The question is which share of Ge replaced by Si brings the band gap of Ge2CO2 (I-4m2) to 1.3 eV, within 0.1 eV. It is answered by optB88-vdW calculations carried out with SIESTA. The geometries were taken from earlier relaxations with PBE+D3(BJ). Runs are available at 0, 25, 50, 75 and 100 % and at no intermediate or further settings.

The first run, at 75 %, gives 2.3 eV. This is too high. Since one run does not show which direction to go, a second run is made at 50 %. It gives 2.1 eV. The last step went in the right direction but not far enough, so the next run is at 0 %. It gives 1.3 eV. Since this is close enough to 1.3 eV, the search is complete.